The share of Ge replaced by As required for Ge (diamond) to have a density of states near the Fermi level of 0.313 states/eV per atom, within a tolerance of 0.010 states/eV per atom, is found through a series of PBEsol calculations in GPAW. Calculations are available only at the settings 0, 3.12, 6.25 and 12.5 %.

A first calculation at 0 % yields 0.042 states/eV per atom. The value from the first run, made at the end of the available range, is too low. The search accordingly moves to the settings that remain on one side, beginning with 6.25 %, which gives 0.200 states/eV per atom. The last two runs, joined by a straight line, point to roughly 10.7 %. At 12.5 %, the closest setting that can be used, the result is 0.316 states/eV per atom. The result therefore matches the target of 0.313 states/eV per atom within the tolerance, and no further runs are needed.